**YCoIr4 (Cmmm): solving for the pressure at a wanted lattice parameter c**

For YCoIr4 (Cmmm), I searched for the pressure that gives a lattice parameter c of 4.222 Å within 0.002 Å, using PET-OMat-S in UPET. There are no runs outside 0, 2.5, 5 and 10 GPa, so intermediate settings cannot be checked.

The initial calculation at 0 GPa gives 4.242 Å. The value so far is too high. Since pressure usually shortens the lattice parameters, the next setting to try is 2.5 GPa, which gives 4.232 Å. The last two runs, joined by a straight line, reach the target at roughly 5.0 GPa. At 5 GPa, the nearest possible setting, the result is 4.223 Å. That is within the tolerance of the target, so the search stops here after three runs.